**Finding the biaxial strain in the (0001) plane at which AlAs (wurtzite) reaches a given band gap**

AlAs (wurtzite): which biaxial strain in the (0001) plane gives a band gap of 1.680 eV, to within 0.030 eV? Calculations with PBE in Quantum ESPRESSO should answer this. Only 0, +1, +2 and +3 % can be run, and nothing else is available.

Run 1, at +3 %, gives 1.053 eV. A value below the target at the end of the range leaves only one direction open. The run with +2 % comes next and gives 1.278 eV. Drawing a straight line through the last two points puts the target near +0.2 %. The closest setting on offer is 0 %. Result: 1.661 eV. That meets the target of 1.680 eV within tolerance. No further runs needed.